## Searching crystals that contain lutetium for a given maximum zone-centre phonon frequency without LO shift

Which of 10 crystals that contain lutetium has a maximum zone-centre phonon frequency without LO shift of 625 cm⁻¹, within 20 cm⁻¹? To answer this, the candidates are calculated one at a time with SevenNet-l3i5+D3(BJ) in SevenNet 0.13.0.

For each candidate, the bulk modulus is already known from earlier calculations. The following table gives these values.

```
candidate   structure  bulk modulus (GPa)
LaLuAl2O6      P4/mmm               206.4
LuAlGa2S6          R3                87.1
LuNbSi2O8       I-4m2               225.3
LuScNi2Sb2        R3m               121.2
LuScF6          P-3m1                98.2
LuScO3           R-3c               137.2
LuScO3            R3m               161.6
LuYTa2O8           C2               159.1
LuScBr2O2        P4mm                45.1
LuScAl2O6       P-3m1               194.6
```

The choice is guided by earlier results. For crystals that contain lutetium, those with a higher bulk modulus mostly show a higher maximum zone-centre phonon frequency without LO shift.

1. The first calculation is for LuScBr2O2. Its maximum zone-centre phonon frequency without LO shift is 569 cm⁻¹.
2. This falls short of the target. The next crystal, LuAlGa2S6, has a higher bulk modulus of 87.1 GPa. Its result is 376 cm⁻¹.
3. The result for LuAlGa2S6 goes the wrong way. The bulk modulus is therefore not the only factor. The search continues. Since the value is too low, the next choice is LuYTa2O8, whose bulk modulus is higher at 159.1 GPa. The result is 804 cm⁻¹.
4. By a linear estimate, the target needs a bulk modulus of about 129.0 GPa. Among the remaining crystals, LuScNi2Sb2 is closest (121.2 GPa). It gives 231 cm⁻¹.
5. A straight line through the last two results puts the target at a bulk modulus of about 147.3 GPa. Of the candidates left, LuScO3 (R-3c) comes nearest, at 137.2 GPa. It gives 632 cm⁻¹.

This crystal is the one sought. The search took five runs.